The question addressed here is what pressure gives TaCr2WP4 (Amm2) a lattice parameter c of 11.016 Å, allowing a deviation of 0.009 Å. It is answered by calculations with r2SCAN in GPAW. Results can be obtained at 0, 3, 6 and 9 GPa, but not at intermediate or further settings.

The search begins at 0 GPa, where the result is 11.076 Å. The result up to this point is too high. Given that pressure usually shortens the lattice parameters, the setting 6 GPa is taken next, and it gives 10.949 Å. The last two runs, joined by a straight line, point to approximately 2.8 GPa. At 3 GPa, the closest available setting, the value is 11.011 Å. As this lies within the tolerance around the target value, 11.016 Å, the search stops here after three runs.